Which of 13 crystals that contain silicon has a refractive index of 1.66, within 0.03? We calculate the refractive index with r2SCAN+D3(BJ)-ATM in the unnamed code, one candidate at a time. All structures were relaxed with r2SCAN before these calculations. Each candidate already has a calculated band gap. The values are these:

```
candidate,band gap (eV)
TiSiO4 (F-43m),4.58
TiSi2GeO8 (C2),4.96
Ge2SiN4 (Cc),3.17
ZrSi3Ge2O12 (P1),5.13
Mg2SiSnN4 (P2_1),2.79
Ti2SiGeO8 (Immm),1.62
Mg2SiGeO6 (C2/m),4.57
Si2Ge3SnN8 (Pm),2.74
Mg4Si2GeSnN8 (P1),3.32
ZrSiO4 (P2),5.11
Al2SiGeO7 (Cm),4.55
Si3Ge2SnN8 (Pm),3.08
Sc2SiGeO7 (Cm),5.03
```

Among crystals that contain silicon, earlier results show that a larger band gap mostly goes with a lower refractive index. This guides the choice. The first calculation treats Mg2SiSnN4 and yields 2.19. That is too high, so the next candidate has a larger band gap: ZrSiO4, at 5.11 eV. It gives 1.66. This crystal meets the target of 1.66. The search ends after two runs.